Finding the share of Sn replaced by Si that gives Sn (diamond) a chosen lattice parameter a

In this search, the setting that changes is the share of Sn replaced by Si, and the goal is a lattice parameter a of 5.72 Å for Sn (diamond), within 0.06 Å. All runs use PET-OMAD-S in UPET. It helps to keep in mind that the calculations cover just 0, 12.5, 62.5, 75 and 100 %, and nothing beyond these settings.

We begin at 12.5 %, which gives 6.39 Å. The value is above the target, but from one run we cannot yet tell which way the setting should change. A second run at 0 % gives 6.53 Å. A straight line through the last two runs reaches the target at about 72 %. The nearest available setting is 75 %, which gives 5.70 Å. This result is within the tolerance, which brings the search to an end.

The following table gathers the runs from the account above, from first to last.

| share replaced (%) | a (Å) |
|---|---|
| 12.5 | 6.39 |
| 0 | 6.53 |
| 75 | 5.70 |